## The share of Ga replaced by Sc at which Ga3InO6 (R3) reaches a given density

The question here is what share of Ga replaced by Sc brings the density of Ga3InO6 (R3) to 6.06 g/cm³, within 0.09 g/cm³. Runs with PBEsol in the unnamed plane-wave code are used to find it. Within this data set, results can only be looked up at 0, 33.3, 66.7 and 100 %.

At 100 %, the first calculation gives 4.85 g/cm³.

The search started at one end of the available settings. That first value is too low, so the remaining candidates all lie on one side, and 66.7 % comes next. Its result is 5.41 g/cm³.

From a straight line through the last two points, the target lies at about 28 %. The run at 33.3 %, which is closest to that, gives 6.03 g/cm³.

This meets the target of 6.06 g/cm³ within the tolerance. The search took three runs in total.

The table below lists all of the runs described above, in the order in which they were made.

\begin{tabular}{lr}
\hline
share replaced (\%) & density (g/cm³) \\
\hline
100 & 4.85 \\
66.7 & 5.41 \\
33.3 & 6.03 \\
\hline
\end{tabular}